The task was to determine the pressure that brings the lattice parameter a of NbPI (P-6m2) to 3.507 Å within 0.004 Å. I used rev-vdW-DF2 in Quantum ESPRESSO for this. Runs are possible only at the following settings: 0, 0.5, 1, 1.5 and 2 GPa.

The calculation at 2 GPa, the first of the series, gave 3.487 Å.

With the result too low, I relied on the fact that pressure usually shortens the lattice parameters. That points towards 1.5 GPa, which gave 3.498 Å.

A linear estimate based on the last two runs gives about 1.09 GPa, so I took the nearest available setting, 1 GPa. It gave 3.509 Å.

With this result the target is met within the tolerance, after three runs.